At which biaxial strain in the (0001) plane does the band gap of In4SeS3 (P-3m1) reach 0.999 eV, within 0.030 eV? r2SCAN+D3(BJ) calculations in VASP answer this. The entries for this crystal cover -1, 0, +1 and +2 % and no other settings.

Starting at 0 %, the run gives 1.169 eV. Above target, direction unknown: a run at −1 % gives 1.353 eV.

Drawing a straight line through the last two runs puts the target near +0.9 %. The closest available setting is +1 %, which gives 0.980 eV. This value is close enough to 0.999 eV, so no further runs are needed. Total: three runs.